### A target Debye temperature among crystals that contain sulfur

Question: which of 12 crystals that contain sulfur has a Debye temperature of 425 K, within 10 K? We calculate the Debye temperature with r2SCAN in the unnamed plane-wave code, one candidate at a time.

The table lists the known mean atomic mass of each candidate.

```
candidate,structure,mean atomic mass (u)
TiZnCu2Se2S2,Fmm2,57.8
BaHfS3,cubic perovskite,82.4
Hg2TeS,P-4m2,140.2
SrMnSO6,P312,30.1
TlAgS,Pnma,114.8
Zn2CdHgS4,P3m1,71.5
In2Cu2TeSeS2,P1,78.4
Li2In4Bi2SeS3,C2,88.9
Sn4Te3S5,R3m,84.8
ZrSn3S8,R-3m,58.7
Mg3TeSeS,P3m1,51.9
KCrS2,R-3m,38.8
```

Among crystals that contain sulfur, a higher mean atomic mass has mostly gone with a lower Debye temperature in earlier results, so the search uses that. The first crystal calculated is TlAgS. Result: 136 K. Below target. Next is KCrS2, with a lower mean atomic mass of 38.8 u. Result: 426 K. This is the crystal that was sought, with a value matching 425 K.